Finding the pressure at which the volume per atom of Zr3VO8 (Pm-3m) is 10.179 Å³, within 0.020 Å³, took several r2SCAN calculations in the unnamed code, which I describe below. Bear in mind that the calculations can be set up at 0, 2, 4 and 8 GPa and at no other settings.

I started at 0 GPa and got 10.475 Å³.
Since the value was too high and pressure lowers the volume per atom, the sensible next step was 2 GPa. It gave 10.395 Å³.
A straight line through the last two runs reaches the target at about 7.4 GPa, and the nearest setting available is 8 GPa, which gave 10.173 Å³.
This run, at 8 GPa, gave 10.173 Å³, which is close enough to 10.179 Å³, and so three runs were enough.